Screening films that contain tin by electron affinity

The task is to find which of 11 films that contain tin comes to an electron affinity of 3.325 eV, allowing 0.030 eV. The candidates are calculated with LDA in PySCF 2.15.1, one at a time. A separate method, PBEsol, was used to relax the crystal structures before these calculations were made.

From previous calculations, the band gap is known for all of the candidates. These values are collected in the table.

| candidate | crystal structure | film | band gap (eV) |
|---|---|---|---|
| SnPbSeS(11-20) | R3m | 6.3 Å | 0.3 |
| ZnSnTeC(11-20) | R3m | 3.8 Å | 0.7 |
| GeSn4Te2S3(010) | R3m | 4.2 Å | 1.0 |
| Ge2SnS3(11-20) | P3m1 | 3.8 Å | 1.1 |
| GeSnO4(010) | Cmmm | 9.8 Å | 0.8 |
| SnPbTeSe(11-20) | R3m | 6.6 Å | 0.3 |
| Ge2Sn3C(11-20) | P3m1 | 4.1 Å | 0.4 |
| Sn2PbS3(11-20) | P-3m1 | 4.1 Å | 1.3 |
| Ge2SnTe2Se(010) | Cm | 4.2 Å | 0.7 |
| Ge2SnPb(100) | Pmn2_1 | 4.4 Å | 0.3 |
| Si2GeSn(11-20) | R3m | 6.1 Å, H-capped | 1.4 |

Among films that contain tin, the electron affinity has mostly been found to decrease as the band gap becomes larger in earlier results, so this helped decide which candidate to try next.

Starting with Ge2SnS3(11-20), the electron affinity comes out as 4.176 eV. This is too high, so the next candidate has a larger band gap: Si2GeSn(11-20), with 1.4 eV. It gives 3.304 eV. With this value inside the tolerance, this crystal is the one that was looked for.